We search 10 crystals of two elements for a density of 9.505 g/cm³, allowing 0.300 g/cm³. One candidate at a time is calculated with rVV10 in the unnamed plane-wave code. The table below lists the mean atomic mass of every candidate, known beforehand.

```
candidate  structure  mean atomic mass (u)
PbSe            Cmcm                143.09
ZnAu       CsCl type                131.18
WS2              R3m                 82.65
WTe2             R3m                146.35
GeSe2           Pa-3                 76.86
CdCl2           R-3m                 61.10
PbO           Pmn2_1                111.60
MnCl3         P3_212                 40.32
ZnI2        P4_2/nmc                106.39
CaB6           Pm-3m                 14.99
```

Among crystals of two elements, a higher mean atomic mass mostly goes with a higher density, as earlier results show. The search uses this to pick candidates.

1. For the first candidate, CdCl2, the result is 4.018 g/cm³.
2. Too low, so we move to a higher mean atomic mass. For ZnAu, with 131.18 u, the result is 13.146 g/cm³.
3. A straight line through the last two results puts the target at a mean atomic mass of about 103.23 u. Of the remaining candidates, ZnI2 comes nearest, at 106.39 u, and gives 4.867 g/cm³.
4. The linear estimate from the last two results places the target near a mean atomic mass of 120.28 u. The closest candidate left is PbO (111.60 u), which yields 9.503 g/cm³.

Its value matches the target of 9.505 g/cm³ within the tolerance, so this is the crystal we were looking for.